Calculations with HSE06@PBE in GPAW 26.7.0 determine the biaxial strain in the (001) plane at which the band gap of SnO2 (rutile) comes to 2.257 eV, within 0.010 eV. All calculations use structures relaxed earlier with PBE. The choice of setting is restricted to -1, 0, +1 and +2 %.

First run: 0 %, with 2.347 eV.

Too high, with no direction known from one run. A second run at -1 % gives 2.448 eV.

The last two runs, joined by a straight line, reach the target at about +0.9 %. The run at +1 %, the nearest setting, yields 2.256 eV.

The result is within the tolerance, so the search stops here, after three runs.